Target: a mean nearest-neighbour distance of 2.234 Å ± 0.001 Å for ZrHf2MoN4 (P3m1), by adjusting the shear strain between [1-100] and [0001]. Calculations: PET-OMat-S, UPET. Settings available for runs: 0, +1.2, +2.4 and +3.6 %. Intermediate values are not covered.

At 0 %, the calculation gives 2.252 Å. +1.2 % is tried next and gives 2.243 Å. It was the only direction left, because the first run used an extreme setting and its value was too high. The last two runs, joined by a straight line, point to about +2.4 %. The closest setting we can use is +2.4 %, giving 2.234 Å. With this result inside the tolerance, the search is complete.

For reference, the runs described above are listed here in order of execution.

```
strain (%)  mean nearest-neighbour distance (Å)
0                                         2.252
1.2                                       2.243
2.4                                       2.234
```